Screening crystals of space group Cmmm for a target volume per atom

Which of these 16 crystals of space group Cmmm has a volume per atom of 23.28 Å³, within 0.50 Å³? We calculate the volume per atom one candidate at a time, using PET-MAD-S 1.6+D3(BJ) in UPET.

The table lists the known mean atomic mass of each candidate.

| candidate | mean atomic mass (u) |
|---|---|
| HfSi2SnO8 | 40.11 |
| AuPF4 | 50.66 |
| NaBiS2 | 74.02 |
| TiTeO4 | 39.91 |
| TiSiO4 | 23.32 |
| MgCdF4 | 35.45 |
| Ta2O5 | 63.13 |
| AuAsF4 | 57.98 |
| AlAuF4 | 49.99 |
| ZnCdF4 | 42.30 |
| RbKAl2F8 | 27.54 |
| AuBiBr4 | 120.93 |
| ZrSnO4 | 45.66 |
| InAuF4 | 64.63 |
| Sr4MgZnN4 | 49.62 |
| GaAuF4 | 57.11 |

Earlier results for crystals of space group Cmmm show that a higher mean atomic mass mostly goes with a larger volume per atom. This guides the choice. The first run is on HfSi2SnO8. It gives 9.92 Å³. Too low. Next is a crystal with a higher mean atomic mass: NaBiS2, at 74.02 u. It gives 23.32 Å³. That matches the target of 23.28 Å³. This is the crystal sought.